Which of 13 films that contain strontium has an ionisation energy of 4.98 eV, to within 0.08 eV? To answer this, candidates are calculated one after another with PBEsol, using the unnamed plane-wave code.

Earlier calculations provide the band gap for every candidate, as set out in the following table.

\begin{tabular}{lrrr}
\hline
candidate & crystal structure & film & band gap (eV) \\
\hline
Sr2SnO4(110) & Cmce & 7.8 Å & 2.41 \\
SrGeF6(110) & Fm-3m & 5.9 Å & 5.53 \\
SrZnCdAs2(11-20) & P3m1 & 6.5 Å & 0.39 \\
SrSO3(010) & P2\_1/m & 15.7 Å & 3.91 \\
SrCaCd4Sb4(010) & C2/m & 9.4 Å & 0.71 \\
KSrCO3F(11-20) & P-6m2 & 5.2 Å & 3.66 \\
SrMg2As2(10-11) & P-3m1 & 10.1 Å & 1.41 \\
Sr5TeSe4(001) & I4/m & 9.4 Å & 2.06 \\
Ba2SrS3(001) & Immm & 13.2 Å & 1.94 \\
Sr10Br2N5F3(001) & – & 13 Å, Br at the surface & 1.11 \\
SrN6(010) & Fddd & 5.7 Å & 3.84 \\
SrO2(100) & Cmcm & 7.7 Å & 2.47 \\
SrCdSnH2(11-20) & P3m1 & 14.2 Å & 0.24 \\
\hline
\end{tabular}

The choice among the candidates draws on earlier results for films that contain strontium, in which those with a larger band gap mostly also have a higher ionisation energy.

The first candidate is SrCdSnH2(11-20), whose ionisation energy comes out as 4.13 eV. Because the result is too low, a candidate with a larger band gap followed, namely Sr10Br2N5F3(001) with 1.11 eV. The calculated value is 3.82 eV. The result for Sr10Br2N5F3(001) did not follow the rule of thumb and moved away from the target. The band gap is therefore not the sole determinant, and the search continues. Since the value falls short of the target, the next candidate was chosen with a larger band gap. This is Sr2SnO4(110), at 2.41 eV, and the result was 5.03 eV. This crystal is therefore the one sought, and the search is concluded after three runs.